We want to find the biaxial strain in the (001) plane at which AgAu3 (Cu3Au type) has a density of 17.14 g/cm³, give or take 0.01 g/cm³. To find it, we run PBEsol in the unnamed plane-wave code. The set of possible runs is limited to 0, +0.5, +1 and +1.5 %.

The first run, at 0 %, gives 17.19 g/cm³. The current value is too high. It is known that stretching a crystal usually lowers its density. Following that, the next setting is +1 %, with a result of 17.11 g/cm³.

A straight line through the last two results hits the target at roughly +0.62 %. The nearest setting to that is +0.5 %, which gives 17.15 g/cm³. That meets the target of 17.14 g/cm³ within the tolerance. The search took three runs in total.